The objective is to find, among 8 crystals of space group Pmmm, a crystal whose effective hole mass is 0.37 mₑ within 0.06 mₑ. Each candidate is calculated separately with r2SCAN in VASP.

The candidates and their band gap, as obtained in earlier calculations, are listed in the table below.

| candidate | band gap (eV) |
|---|---|
| Ti3GeO8 | 1.851 |
| CsSnIBrCl | 0.493 |
| GeSn3O8 | 1.538 |
| ZrSiO4 | 1.951 |
| Zr3SiO8 | 1.899 |
| YSc2GaN4 | 0.967 |
| Ca3GeSe4 | 1.563 |
| ZrHfO4 | 4.076 |

Earlier results for crystals of space group Pmmm show that those with a larger band gap mostly have a larger effective hole mass. This guides the choice of the next candidate.

1. The first candidate is CsSnIBrCl, whose effective hole mass comes out as 0.06 mₑ.
2. The result lies below the target, so GeSn3O8 is taken next because of its larger band gap of 1.538 eV. It gives 1.57 mₑ.
3. The linear estimate based on the last two results corresponds to a band gap of approximately 0.708 eV. The next candidate is therefore YSc2GaN4, with 0.967 eV, which gives 0.40 mₑ.

The search is therefore complete, with this crystal as the result after three runs.